Among 12 films that contain sulfur, the aim is one with an electron affinity of 4.213 eV, give or take 0.050 eV. The electron affinity is calculated with PBEsol+D3(BJ) in GPAW 26.7.0 for one candidate after another. Structural relaxation was done beforehand, with PBE. Previous calculations supply the band gap for all of the candidates, collected here.

| candidate | crystal structure | film | band gap (eV) |
|---|---|---|---|
| Cd5Te3S2(110) | – | 12 Å, S at the surface | 0.8 |
| ZnCdSeS(11-20) | P3m1 | 4.1 Å | 2.5 |
| CdHgTeS(11-20) | P3m1 | 8.9 Å | 1.1 |
| Zn2CdS3(100) | I-4m2 | 3.9 Å | 2.5 |
| Si2SO3(100) | – | 8 Å, S at the surface | 0.6 |
| Zn2SeS(11-20) | P3m1 | 7.9 Å | 2.2 |
| Hg3TeS2(110) | – | 7 Å, S at the surface | 0.4 |
| ZnHg2SeS2(11-20) | P3m1 | 8.3 Å | 1.0 |
| Cd3TeSeS(100) | Imm2 | 6.6 Å | 1.2 |
| Cd2SeS(11-20) | P3m1 | 8.6 Å | 1.6 |
| Cd3Te2S(10-10) | – | 12 Å, S at the surface | 0.9 |
| BaSeS(010) | Cc | 9.8 Å | 1.2 |

Previous results offer a hint for films that contain sulfur: where the band gap is larger, the electron affinity is mostly smaller. Starting with CdHgTeS(11-20), the calculation gives 4.516 eV. Above the target, then. Next in line is Cd3TeSeS(100), chosen for its larger band gap of 1.2 eV, and it gives 4.191 eV. This crystal fits, and the search ends here.